At which pressure does the density of CuSbSe2 (R3m) come to 5.56 g/cm³, within 0.01 g/cm³? This was answered with MACE-MPA-0 calculations in MACE 0.3.16. Runs were possible only at 0, 0.5, 1 and 2 GPa.

The search started at 0 GPa, which gave 5.31 g/cm³. The value so far was too low. Since pressure raises the density, the next run used 1 GPa, which gave 5.44 g/cm³.

From a straight line through the last two points, the target lay at about 1.92 GPa. A run at the nearest available setting, 2 GPa, returned 5.56 g/cm³. The result fell inside the tolerance, so no further runs were made. The search took three runs.